There are 12 crystals that contain boron to choose from. We look for one with an effective electron mass of 0.265 mₑ, within 0.004 mₑ, calculating one candidate at a time with rSCAN in GPAW. For each candidate, the band gap is already known from previous calculations. The table below shows these values.

```
candidate        band gap (eV)
InBSbP (P3m1)             0.44
AlBSbP (P3m1)             0.89
GaBSbP (P3m1)             0.86
B3AsP2 (P3m1)             1.27
AlGa2BN4 (Pm)             2.95
AlB2As3 (I-4m2)           0.89
BP (wurtzite)             1.20
B2SbAs (R3m)              0.87
B3Sb2As (P3m1)            0.87
B2SbP (P-4m2)             0.71
GaB5As6 (Pmm2)            0.56
SrAl2B2O7 (R32)           5.26
```

Earlier work on crystals that contain boron shows a common tendency. Those with the larger band gap mostly also have the larger effective electron mass. The next candidate is chosen with this in mind.

A first calculation for B3Sb2As gives an effective electron mass of 0.304 mₑ. Since the value is too high, the next candidate should have a smaller band gap. For InBSbP (0.44 eV), the result is 0.266 mₑ. The result falls within the tolerance around the target. This crystal is therefore the one looked for, found after two runs.